**Which of the crystals of space group P-6m2 has the wanted shear modulus?**

We search 11 crystals of space group P-6m2 for a shear modulus of 77.1 GPa, within 3.0 GPa, calculating one candidate after another with MACE-MPA-0 as implemented in MACE 0.3.16.

The mean nearest-neighbour distance of every candidate is already known from earlier calculations. The table below collects these values.

<table>
<tr><th>candidate</th><th>mean nearest-neighbour distance (Å)</th></tr>
<tr><td>HfVNi6</td><td>2.52</td></tr>
<tr><td>TiCo6Mo</td><td>2.49</td></tr>
<tr><td>K3ICl2</td><td>3.29</td></tr>
<tr><td>Nb2P3</td><td>2.35</td></tr>
<tr><td>Mn3Fe3GeSn</td><td>2.54</td></tr>
<tr><td>VCrMo2N4</td><td>2.09</td></tr>
<tr><td>LiIn2Cu3</td><td>2.56</td></tr>
<tr><td>YSc2BiO6</td><td>2.13</td></tr>
<tr><td>VMoP2</td><td>2.39</td></tr>
<tr><td>AlGaIn2Se6</td><td>2.60</td></tr>
<tr><td>Al2Ga2Pd7</td><td>2.58</td></tr>
</table>

For crystals of space group P-6m2, a larger mean nearest-neighbour distance has mostly gone along with a lower shear modulus in earlier results. That trend guides which candidate to try.

The first candidate is VCrMo2N4, with a shear modulus of 183.3 GPa.

That is too high, so we turn to a crystal with a larger mean nearest-neighbour distance: AlGaIn2Se6, whose mean nearest-neighbour distance is 2.60 Å. It gives 13.6 GPa.

A straight line through the last two results puts the target at a mean nearest-neighbour distance of about 2.41 Å. Of the remaining candidates, VMoP2 (2.39 Å) comes closest, and it gives 57.4 GPa.

The last two results, joined by a straight line, suggest a mean nearest-neighbour distance of about 2.30 Å. The closest remaining match is Nb2P3, with 2.35 Å, giving 78.9 GPa.

That makes it the crystal the search was after, and it ends after four runs.